Finding the pressure that gives BaTiO3 (R3m) a chosen band gap

The aim is to find the pressure at which BaTiO3 (R3m) has a band gap of 2.15 eV, to within 0.03 eV. Each trial setting is calculated with PBEsol using the unnamed code. Runs are available at -2, -1, 0, 0.3, 1.5, 3, 5, 7.5 and 10 GPa and at no other settings.

The search opens with a run at 0 GPa, which gives 2.32 eV. The value lies above the target. One point does not show the direction of change, so we try 1.5 GPa next and get 2.24 eV. A straight line through the last two runs reaches the target at about 3.19 GPa. The nearest available setting is 3 GPa, which gives 2.17 eV. That is within the tolerance, and the search stops here, after three runs in total.